The question here is at which pressure the lattice parameter c of In6SbAs2P3 (P-4m2) reaches 17.733 Å, within 0.030 Å. Calculations with PET-OMAD-S in UPET are used to answer it. Within this work, runs are possible at 0, 2, 4, 6 and 8 GPa and at no other settings.

Starting at 0 GPa, the calculation gives 18.249 Å. It is known that pressure usually shortens the lattice parameters. With the present value too high, the next run therefore uses 4 GPa, which yields 17.881 Å. The last two runs, joined by a straight line, place the target at about 5.6 GPa. At 6 GPa, the nearest setting to that, the result is 17.733 Å. This is within the tolerance, so the search ends here.

The table below lists all runs described above, in the order in which they were carried out.

| pressure (GPa) | c (Å) |
|---|---|
| 0 | 18.249 |
| 4 | 17.881 |
| 6 | 17.733 |